To locate the biaxial strain in the (001) plane giving a band gap of 0.974 eV (within 0.009 eV) for Ca3SiSe (Imma), a series of HSE06@PBE calculations was run in GPAW 26.7.0. These calculations were performed on structures previously relaxed with r2SCAN. The grid of settings comprised -3, -2, -1 and 0 % only.

A first calculation was made at 0 % and gave 1.032 eV. The starting run was made at the end of the available range, and its value was too high. Only settings on one side were left, and -1 % was tried next. It gave 0.971 eV. This lay close enough to the target of 0.974 eV, and the search stopped after two runs.